# Searching among crystals of space group P-6m2 that contain platinum for a chosen bulk modulus

We look for a crystal with a bulk modulus of 162.04 GPa, within 4.00 GPa, among 8 crystals of space group P-6m2 that contain platinum, calculating one candidate after another with SevenNet-0 in SevenNet. Earlier calculations already give the formation energy of each candidate, as the table below shows.

| candidate | formation energy (eV/atom) |
|---|---|
| NiCuPt2 | -0.07 |
| YFePt4 | -0.59 |
| YFeNi3Pt | -0.38 |
| NbPt6Mo | -0.50 |
| Ba2AuPtAs2 | -0.99 |
| Cu5Pt3 | 0.02 |
| TaPt6Mo | -0.54 |
| YFeNiPt3 | -0.55 |

The choice is guided by what earlier results show for crystals of space group P-6m2 that contain platinum: those with a higher formation energy mostly also have a higher bulk modulus.

For Ba2AuPtAs2, the first crystal calculated, the bulk modulus is 57.02 GPa. Since the value is below the target, a crystal with a higher formation energy comes next. TaPt6Mo, whose formation energy is -0.54 eV/atom, yields 240.01 GPa. Too high, so we turn to a lower formation energy, choosing YFePt4 (-0.59 eV/atom), which gives 162.42 GPa. This crystal is the one the search set out to find.